Locating a prescribed elastic constant C33 among crystals of space group P4/mmm

Task: among 8 crystals of space group P4/mmm, find one with an elastic constant C33 of 22.5 GPa (tolerance 0.9 GPa). Method: PET-OMat-S+D3(BJ), in UPET, one candidate per run.

The formation energy of each candidate is known from earlier calculations:

| candidate | formation energy (eV/atom) |
|---|---|
| Na3HI2 | −0.976 |
| CsNaPb2Br6 | −1.369 |
| Na5PH2 | −0.202 |
| K5PH2 | −0.177 |
| Li5PH2 | −0.506 |
| K2NiCl4 | −1.613 |
| Rb5PH2 | −0.126 |
| RbKIBr | −1.859 |

In earlier results for crystals of space group P4/mmm, the elastic constant C33 is mostly lower where the formation energy is higher. This is used to select among the candidates.

1. The first candidate is K5PH2. Its elastic constant C33: 8.9 GPa.
2. The result falls short of the target. Next: Na3HI2, whose formation energy is lower (−0.976 eV/atom). Result: 22.8 GPa.

This meets the target of 22.5 GPa, so the search ends with this crystal.